This section determines the pressure at which the change in volume per atom of Ta (bcc) equals -1.94 % to within 0.10 %, using PBE calculations in CP2K. Calculations can be carried out only at 2, 4, 6 and 8 GPa.

At 2 GPa, the first calculation yields -1.02 %. The search began at an extreme of the available settings. The value obtained there was too high, which leaves only settings on one side. Of these, 4 GPa is taken next and gives -1.99 %. With this result inside the tolerance, the search ends.